**The biaxial strain in the (0001) plane at which Ti4C3N (R-3m) reaches a chosen strain normal to the plane**

The task is to find the biaxial strain in the (0001) plane at which Ti4C3N (R-3m) has a strain normal to the plane of -1.4 %, to within 0.2 %. The strain normal to the plane is calculated with CHGNet 0.3.0 in the chgnet package. Calculations can only be carried out at the following settings: -2.4, -1.2, +1.2 and +2.4 %.

The search begins with a run at -2.4 %, which gives 2.4 %. The value so far is too high. Since a crystal that is stretched in a plane usually gets thinner across it, the next setting to try is +1.2 %, which gives -1.3 %. The search is therefore complete after two runs, with the result within the tolerance.